### Finding the biaxial strain in the (001) plane that gives SnO (P4/nmm) a chosen volume per atom

For SnO (P4/nmm), the question is which biaxial strain in the (001) plane gives a volume per atom of 17.07 Å³ within 0.07 Å³. It is answered with PBE+D3(BJ) calculations, run in VASP 6.6.1. Runs are possible at -3, -1.5, 0, +1.5 and +3 %, and not at any setting in between.

At +1.5 %, the first run yields 17.82 Å³.

Here the value is too high, and stretching a crystal usually gives it more volume. This points to -1.5 % as the next setting, which yields 17.11 Å³.

The target, 17.07 Å³, is reached within the tolerance, so the search ends.